We determine the biaxial strain in the (0001) plane at which Nb3Mn8Al (P3m1) has a mean nearest-neighbour distance of 2.472 Å. The tolerance is 0.002 Å. Calculations use PBE as implemented in VASP 6.6.1. Calculations are available only at -3, -2, -1 and 0 %.

At −2 %, the first calculation yields 2.444 Å. The current result is too low. It is known that stretching a crystal usually moves its atoms apart. This points to −1 %, which yields 2.460 Å. Fitting a straight line to the last two points gives roughly −0.2 %. The nearest setting we can use is 0 %. It returns 2.471 Å. This agrees with the target within the tolerance, and the search ends.